A search was undertaken among 11 crystals that contain sulfur for a band gap of 0.992 eV, within 0.070 eV. Candidates are treated individually, with G0W0@PBE in VASP. The structures used here were relaxed beforehand with PBE+D3(BJ).

The table below gives the known mean atomic mass for every candidate.

| candidate | mean atomic mass (u) |
|---|---|
| WMoS4 (Pmma) | 68 |
| Zr2SeS3 (P3m1) | 60 |
| GaS (P6_3/mmc) | 51 |
| WMo3Te2Se3S3 (Pm) | 88 |
| Al2SeS (P2_1/m) | 41 |
| Sn2Se3S (P3m1) | 84 |
| Al2Ga2Te2SeS (P3m1) | 70 |
| SiSnS4 (P-4m2) | 46 |
| Ga4Se3S (Pm) | 68 |
| GeSnSe2S2 (P3m1) | 69 |
| HfSeS (R3m) | 97 |

Among crystals that contain sulfur, earlier results indicate that a higher mean atomic mass mostly goes with a smaller band gap. The selection of candidates is guided accordingly. The search started from Ga4Se3S, for which the calculated band gap is 1.865 eV. The last result is too high, so a crystal with a higher mean atomic mass was taken next: WMo3Te2Se3S3, with a mean atomic mass of 88 u. It gave 0.940 eV. This identifies the crystal sought, and no further candidates need to be examined.